Here 10 crystals that contain tin are searched for an elastic constant C44 of 27.7 GPa, within 2.0 GPa, with one candidate at a time calculated by SevenNet-l3i5 in SevenNet. Listed below is the volume per atom of each candidate, taken from earlier calculations.

```
candidate,structure,volume per atom (Å³)
Cu4SiSnO8,F-43m,10.725
Si3Sn7,R3m,31.194
Si6SnPb,P-42m,25.082
CaSn3,Cu3Au type,27.278
MnAlSn,P4/nmm,17.099
HgSnPb4Se6,P-3m1,28.729
InRuSn4,I4/mcm,23.781
Ge4Sn5C,R3m,26.654
Sr2CaSn3O9,P4/mmm,13.746
MgSnO3,R32,11.714
```

Among crystals that contain tin, a larger volume per atom has mostly gone with a lower elastic constant C44 in earlier results, and this guides the search. The search starts with Cu4SiSnO8, which gives 40.4 GPa. Since the result is too high, the next candidate has a larger volume per atom. This is Sr2CaSn3O9, at 13.746 Å³, and it gives 70.6 GPa. Contrary to the rule of thumb, Sr2CaSn3O9 moved the result away from the target. The volume per atom therefore does not decide everything, and the search continues. With the result above the target, CaSn3 is chosen for its larger volume per atom of 27.278 Å³. It gives 9.9 GPa. A straight line through the last two results puts the target at a volume per atom of about 23.310 Å³. Of those left, InRuSn4 comes nearest (23.781 Å³), and it gives 10.0 GPa. That is too low, so a crystal with a smaller volume per atom comes next: MnAlSn, whose volume per atom is 17.099 Å³. It gives 27.1 GPa. Since this is within the tolerance of the target value, this crystal is the one that was looked for, found after five runs.